Search among 10 crystals that contain lead for a minimum direct gap of 1.04 eV, tolerance 0.10 eV. Method: HSE06@PBE in GPAW, one candidate per run. The input structures had already been relaxed using PBE. Candidates and their known mean atomic mass:

```
candidate   structure  mean atomic mass (u)
HfSnPb2O6      P4/mmm                 80.76
HfSn2Pb3O9     P4/mmm                 78.77
Pb4Se3S         Pm-3m                137.22
SnPbTeSe          R3m                133.12
PbZrO3            R3m                 69.28
K2SnPbCl6      P4/mmm                 61.68
SiPb2O4        I4/mmm                 72.35
K2SnPbBr6      P4/mmm                 88.35
Pb6Te5Se         C2/m                163.35
ZnPb2S3         P-3m1                 95.99
```

In earlier results for crystals that contain lead, mean atomic mass and minimum direct gap mostly move in opposite directions. A higher mean atomic mass points to a smaller minimum direct gap. The next candidate is picked on that basis.

Run 1 is HfSnPb2O6. The minimum direct gap comes out at 3.59 eV. Above target. Next candidate: Pb4Se3S, whose mean atomic mass is higher at 137.22 u. Result: 0.68 eV. A linear estimate puts the target at about 130.24 u in mean atomic mass. The nearest candidate left is SnPbTeSe, with 133.12 u. Result: 0.48 eV. SnPbTeSe breaks the rule of thumb. Its result is further from the target, so the mean atomic mass alone is not enough. The search continues. To bring the value up, ZnPb2S3 is chosen (mean atomic mass 95.99 u, lower). Result: 0.96 eV. That matches the target of 1.04 eV. This is the crystal sought.